## Which biaxial strain in the (0001) plane gives Ti2PBr (P-6m2) the Fermi velocity we want?

Here the task is to tune the biaxial strain in the (0001) plane until the Fermi velocity of Ti2PBr (P-6m2) is 1.956 ×10⁵ m/s, within 0.020 ×10⁵ m/s. The runs are done with LDA in FLEUR. All calculations start from structures relaxed beforehand with PBE. In this exercise, calculations are limited to -1, 0, +1 and +2 %.

Our first run is at 0 %. The result is 2.209 ×10⁵ m/s. The value lies above the target, and one run alone does not show the direction. So we also calculate at -1 % and get 2.366 ×10⁵ m/s.

A linear estimate based on the last two runs points to about +1.6 %. We take the nearest available setting, +2 %, which gives 1.948 ×10⁵ m/s. That is close enough to the target of 1.956 ×10⁵ m/s, and we stop after three runs.